For Al2In2SbN3 (P3m1), we search for the pressure that brings the lattice parameter c to 14.42 Å, within 0.01 Å. Each run uses LDA in CP2K 2026.2. Only the settings 0, 0.5, 1 and 2 GPa are available for a run, and the search stays within them.

A first run at 0 GPa returns 14.48 Å. So far the value is too high. We know that pressure usually shortens the lattice parameters. This points to 1 GPa as the next setting, and it yields 14.37 Å. A linear estimate from the last two runs puts the target near 0.55 GPa. We run the nearest available setting, 0.5 GPa, and obtain 14.42 Å. That is close enough to the target of 14.42 Å, and the search ends here.